The target here is a band gap of 1.021 eV for Hf2Si3C5 (P3m1), accepted within 0.010 eV. Runs at different values of the biaxial strain in the (11-20) plane are calculated with WC in PySCF 2.15.1 until one meets it. Before these calculations, the structures had been relaxed with a different method, PBEsol. The set of settings for which runs can be carried out is fixed to 0, +1, +2 and +3 %.

At +1 %, the first calculation gives 1.112 eV.

The value is too high. Since one run alone does not tell which direction lowers it, a second run follows at +2 %, giving 1.025 eV.

This result is within the tolerance, so the search ends here.